The target is an ionisation energy of 6.2 eV, with a tolerance of 0.2 eV, among 10 films that contain oxygen. Each candidate is calculated separately with PBEsol in Quantum ESPRESSO. The table lists the mean nearest-neighbour distance for each candidate, as obtained in earlier calculations.

```
candidate        crystal structure   film  mean nearest-neighbour distance (Å)
SnO2(0001)                  P3_121  6.3 Å                                1.978
BaO(110)                 rock salt  9.8 Å                                2.601
TiNiO3(0001)                   R-3  9.0 Å                                1.840
ScGaHgO4(11-20)                R3m  8.3 Å                                1.978
TiGeO4(100)                   Imm2  7.4 Å                                1.735
TaNbO5(010)                     Cm  9.6 Å                                1.883
RhAgO2(10-10)             P6_3/mmc  7.9 Å                                2.023
LiYO2(010)                  P2_1/c  9.1 Å                                1.953
AlInCdO4(11-20)                R3m  8.3 Å                                1.967
BaSrTiO4(100)                 I4mm  7.9 Å                                2.099
```

Among films that contain oxygen, a larger mean nearest-neighbour distance has mostly gone with a lower ionisation energy in earlier results, so the next candidate is chosen accordingly. The first candidate is AlInCdO4(11-20), with an ionisation energy of 5.9 eV. To bring the value up, the next candidate has a smaller mean nearest-neighbour distance: LiYO2(010) (1.953 Å). The result is 4.6 eV. The value for LiYO2(010) went away from the target despite its mean nearest-neighbour distance, so that property alone does not settle it. The search goes on from here. Since the value falls short, a candidate with a smaller mean nearest-neighbour distance comes next. That is TiGeO4(100) (1.735 Å), which gives 8.0 eV. The straight line through the two most recent results crosses the target at a mean nearest-neighbour distance of about 1.850 Å. TiNiO3(0001), at 1.840 Å, is the closest candidate left and gives 6.9 eV. A linear estimate from the last two points places the target near a mean nearest-neighbour distance of 1.907 Å. The nearest candidate left is TaNbO5(010) (1.883 Å), which gives 6.2 eV. That result is within the tolerance of the target, so this is the crystal the search was after.